Searching among crystals of space group C2/m for a target minimum direct gap

Here the question was which of 14 crystals of space group C2/m reaches a minimum direct gap of 0.568 eV, to within 0.100 eV. The candidates were done one after another with r2SCAN+rVV10 in the unnamed code. The table below lists the formation energy for each candidate, as known from earlier calculations.

```
candidate   formation energy (eV/atom)
Sc4BN5                          -1.409
Sr2SiN2Cl2                      -1.658
Sc4GaN5                         -1.833
Sc4InN5                         -1.799
SiGeSn                           0.075
AlGa6N7                         -0.433
AlWO4                           -2.760
Sc4AlN5                         -2.048
Mg4HfTiO8                       -3.239
ZrPtS4                          -1.090
PtSnS4                          -0.570
TiPtS4                          -0.978
GeSnBi4Te8                      -0.232
Na2Nb4O11                       -2.792
```

A helpful pattern from earlier work on crystals of space group C2/m is that those with a higher formation energy mostly have a smaller minimum direct gap. We can use that to decide which candidate to try.

I started with Sc4InN5, which gives 1.651 eV. Too high, so the next choice is a crystal whose formation energy is higher. That is PtSnS4, at -0.570 eV/atom, and it comes out at 1.550 eV. The result is above the target. I therefore moved to a crystal with a higher formation energy, namely SiGeSn (0.075 eV/atom), which gives 0.545 eV. This crystal is the answer, since its result is within the tolerance of the target.